### Worked example: choosing among crystals of space group Pm by mean nearest-neighbour distance

The task is to pick from 11 crystals of space group Pm the one whose mean nearest-neighbour distance comes within 0.0200 Å of 2.4218 Å. Calculations with MACE-MPA-0 in MACE 0.3.16 are run for one candidate at a time.

Before any calculation, the mean atomic mass of all candidates is known. It is listed below.

| candidate | mean atomic mass (u) |
|---|---|
| Mg6Cd2Hg2TeSeS8 | 61.7 |
| Ni4Si3Ge | 49.0 |
| Ni3IrSi2Ge2 | 71.2 |
| Ti3NiSi4 | 39.3 |
| AlGa2InBi2As2 | 106.1 |
| MgZn4Cd3O8 | 46.9 |
| Ta2NbPN2 | 85.6 |
| MgIn2SnN4 | 53.6 |
| Pd4Si3Ge | 72.8 |
| Pt4Si3Ge | 117.2 |
| Mg3CoO4 | 24.5 |

Among crystals of space group Pm, earlier results show that a higher mean atomic mass mostly goes with a larger mean nearest-neighbour distance. This trend helps us decide which candidate to try next.

The first candidate is Ni3IrSi2Ge2, and its mean nearest-neighbour distance comes out as 2.3422 Å. We are below the target and therefore move to a higher mean atomic mass. For Ta2NbPN2, at 85.6 u, we find 2.1864 Å. The step to Ta2NbPN2 went against the rule of thumb and away from the target. The mean atomic mass alone does not settle the matter, so we go on. We are below the target and therefore move to a higher mean atomic mass. For Pt4Si3Ge, at 117.2 u, we find 2.4396 Å. This crystal is therefore the one we were looking for.